**Crystals that contain gallium screened for a given band gap**

This search went through 12 crystals that contain gallium to find one with a band gap of 3.44 eV, within 0.06 eV, with the band gap obtained for each candidate in turn from PBEsol calculations in VASP. Earlier calculations had given the mean nearest-neighbour distance for every candidate. The values were as follows.

| candidate | structure | mean nearest-neighbour distance (Å) |
|---|---|---|
| ZnGa2CdCu2S6 | P1 | 2.293 |
| Al5GaSb6 | P-4m2 | 2.666 |
| Al2Ga3InP6 | P-4m2 | 2.379 |
| GaAl3N4 | Pm | 1.897 |
| MnGa2Co | P4/mmm | 2.487 |
| AlGa2InSbP3 | Pm | 2.423 |
| Ga4In3AgS8 | P4/m | 2.427 |
| Sc5GaInN7 | Cm | 2.199 |
| HfGa2Co2 | I4/mmm | 2.413 |
| AlGa4P5 | I-4 | 2.357 |
| Ta4GaTe4Se4 | F-43m | 2.553 |
| Mg4GaCuO6 | P2/m | 2.002 |

Earlier results for crystals that contain gallium showed that those with a larger mean nearest-neighbour distance mostly had a smaller band gap, and this guided the choice of candidates. The first candidate was Al5GaSb6, whose band gap came out at 0.91 eV. The result was below the target, and we moved to a smaller mean nearest-neighbour distance with Sc5GaInN7 (2.199 Å), which gave 0.68 eV. Against expectation from the rule of thumb, the value for Sc5GaInN7 moved away from the target, so other factors besides mean nearest-neighbour distance played a part. The search was continued. Since the value was too low, the next candidate had a smaller mean nearest-neighbour distance. This was GaAl3N4, with a mean nearest-neighbour distance of 1.897 Å, and it gave 3.45 eV. With this result close enough to 3.44 eV, the search among the crystals was complete.